**Finding the strain along [100] under uniaxial stress that gives Li6Br3N (I4/m) the wanted volume per atom**

The goal is to find the strain along [100] under uniaxial stress at which the volume per atom for Li6Br3N (I4/m) comes to 17.695 Å³, within 0.020 Å³. I ran PBE calculations in VASP at several settings. We can only run at -4.5, -3, -1.5 and 0 %, which means the closest match among those is the best we can report.

At 0 %, the first calculation comes out at 18.004 Å³. The value so far is too high. Since stretching a crystal usually gives it more volume, the next setting to try is −1.5 %, which gave 17.841 Å³.

The linear estimate from the last two runs is about −2.8 %. I used the nearest available setting, −3 %, and got 17.691 Å³. That sits within the tolerance of the target, so no further runs are needed. Total: three runs.